# Setting the band gap of FeAg2SnS4 (Fmm2) by biaxial strain in the (001) plane

The aim is to find the biaxial strain in the (001) plane at which FeAg2SnS4 (Fmm2) has a band gap of 1.348 eV within 0.004 eV, using HSEsol calculations in VASP. All calculations used structures relaxed beforehand with PBEsol. Runs are available only at -2, -1, 0, +1 and +2 %.

The first run, at 0 %, gives 1.365 eV. Since the result lies above the target and the direction of change is not yet known, a second run follows at +2 %: 1.298 eV. The results at 0 % and +2 % lie on either side of the target. The run at +1 % in between gives 1.347 eV. The result matches the target of 1.348 eV within the tolerance, so the search stops after three runs.

The table below lists all runs described above in the order in which they were made.

<table>
<tr><th>strain (%)</th><th>band gap (eV)</th></tr>
<tr><td>0</td><td>1.365</td></tr>
<tr><td>2</td><td>1.298</td></tr>
<tr><td>1</td><td>1.347</td></tr>
</table>